Objective: identify which of 11 crystals of three elements has a band gap of 2.0 eV, within 0.2 eV. The band gap is calculated for one candidate at a time with r2SCAN in GPAW 26.7.0. Earlier calculations give the following values of formation energy for the candidates.

```
candidate            formation energy (eV/atom)
Zn4Se3S (P3m1)                            −0.88
HfSn3O8 (Pmmm)                            −2.35
Mn3GaCo4 (I4_1/amd)                       −0.19
CuInS2 (P1)                               −0.62
KZnBi (P4/nmm)                            −0.35
NaLi3H4 (Pmmm)                            −0.38
ZrSnTe4 (Cmmm)                            −0.43
Li6VCl8 (Fm-3m)                           −2.00
HfSnC2 (P-4m2)                             0.17
MgZn2O3 (Imm2)                            −2.03
YInF6 (P4/mmm)                            −3.58
```

The choice is guided by earlier results for crystals of three elements: in these, the band gap is mostly smaller where the formation energy is higher.

For Mn3GaCo4, the first crystal calculated, the band gap comes out as 0.0 eV. Below target. Selecting a lower formation energy: Li6VCl8, formation energy −2.00 eV/atom, result 2.6 eV. Since the value exceeds the target, the search moves to a higher formation energy. Zn4Se3S, at −0.88 eV/atom, gives 2.0 eV. The search is complete: the crystal sought has been identified after three runs.